For Ag6AsPS6 (R3), we look for the pressure at which the density comes to 5.689 g/cm³ within 0.010 g/cm³. All runs use PBEsol and are done in GPAW 26.7.0. Runs can be done at 0, 0.5, 1 and 1.5 GPa, but not at any setting in between or beyond.

At 0 GPa, the first result is 5.515 g/cm³. The current result is too low. Given that pressure raises the density, the setting 1 GPa is the sensible next step, and it yields 5.690 g/cm³. That meets the target of 5.689 g/cm³. The search is complete after two runs. Interpolation between the runs places exactly 5.689 g/cm³ at about 0.994 GPa.